The question: at which biaxial strain in the (111) plane does the volume per atom of BaSrTi2O6 (Fm-3m) reach 12.19 Å³, within 0.03 Å³? We answer it with rigid-ion Morse calculations in LAMMPS. The setting is limited to a fixed set. It can take -1.5, -0.75, 0, +0.75 and +1.5 %, and nothing in between.

Starting at 0 % gives 12.46 Å³. So far the value is too high. Physics helps here: stretching a crystal usually gives it more volume. The next run therefore uses -1.5 % and gives 12.18 Å³. That is close enough to 12.19 Å³. We stop here.